My goal was a mean nearest-neighbour distance of 2.254 Å for FeSi (P2_13), within 0.001 Å, by adjusting the strain along [111] under uniaxial stress. I did the calculations in VASP at the r2SCAN level. The settings available to me are -1.6, -0.8, 0, +0.8 and +1.6 %, and nothing in between.

I started at 0 % and got 2.257 Å. The value so far was too high. Since stretching a crystal usually moves its atoms apart, I knew which side to go to, and the next run at -0.8 % gave 2.254 Å. Close enough to the target, so I stopped here.